At which share of Ac replaced by La does the lattice parameter a of Ac (fcc) reach 5.55 Å, within 0.02 Å? To answer this, calculations with PET-OMat-S in UPET are run at several settings. A run is possible at each of 0, 25, 50, 75 and 100 %, and these are the only settings we can use.

A first calculation at 0 % returns 5.66 Å. The first run already used a setting at one end of the available range, and its value came out too high. Only settings on one side of it are therefore left to try, so the search moves on to 50 %, which gives 5.47 Å. A straight line through the last two runs reaches the target at about 29 %. The nearest available setting is 25 %, and there the result is 5.56 Å. With this result inside the tolerance, the search stops, having taken three runs in total.